The question was which of 12 crystals that contain scandium had a density of 4.60 g/cm³, within 0.09 g/cm³. The density was calculated for one candidate at a time with RPBE in SIESTA. Each candidate's mean atomic mass was available in advance and is shown in the table below.

| candidate | structure | mean atomic mass (u) |
|---|---|---|
| La3ScN | Pm-3m | 95.1 |
| LiScZrHfO6 | I-4 | 41.8 |
| Sc2AlGaO6 | R3 | 28.3 |
| ScInO3 | R32 | 41.6 |
| Sc3GaC | Pm-3m | 43.3 |
| Sc2O3 | R-3c | 27.6 |
| Sc2GeTe4 | Cccm | 96.1 |
| LaSc2BiO6 | R32 | 53.4 |
| ScAlN2 | R3m | 25.0 |
| LaYSc2O6 | R3 | 41.4 |
| Na2LiSc3S6 | P2/m | 31.7 |
| Sc2AlInO6 | R3 | 32.8 |

Earlier results for crystals that contain scandium showed that those with a higher mean atomic mass mostly had a higher density, and this guided the choice of candidates.

The first candidate was LaSc2BiO6, whose density came out as 6.39 g/cm³.

The result was too high. A candidate with a lower mean atomic mass was therefore chosen, ScAlN2 at 25.0 u, and it gave 3.23 g/cm³.

Based on a linear estimate from the last two results, the target corresponded to a mean atomic mass of about 37.3 u. Next came LaYSc2O6, the nearest remaining candidate (41.4 u), which gave 4.54 g/cm³.

The search therefore ended with this crystal, which came within the tolerance of the target.